The aim is to find the pressure at which GePb4C3 (P-4m2) attains a volume per atom of 20.3 Å³ (tolerance 0.1 Å³). Calculations with r2SCAN in VASP are used to answer this. The runs were restricted to 0, 2, 4 and 6 GPa, and no other settings can be evaluated.

The search begins at 4 GPa, which gives 20.8 Å³. At this stage the result is too high. It is known that pressure lowers the volume per atom. The search therefore moves to 6 GPa, where the value is 20.3 Å³. The target is thereby reached within the tolerance, which ends the search after a total of two runs.